YFe3 (R-3m) and the biaxial strain in the (0001) plane needed for a target strain normal to the plane

This search asks which biaxial strain in the (0001) plane gives YFe3 (R-3m) a strain normal to the plane of -1.232 %, to within 0.100 %. Each step is a MACE-MPA-0 calculation in MACE. Each candidate setting must come from this list: -1.6, -0.8, +0.8 and +1.6 %.

The first run, at +0.8 %, gives -0.633 %.

So far the result is too high, and physics points the way: a crystal that is stretched in a plane usually gets thinner across it. The search therefore tries +1.6 % and obtains -1.258 %.

This result lies close enough to the target of -1.232 %, and the search ends after two runs.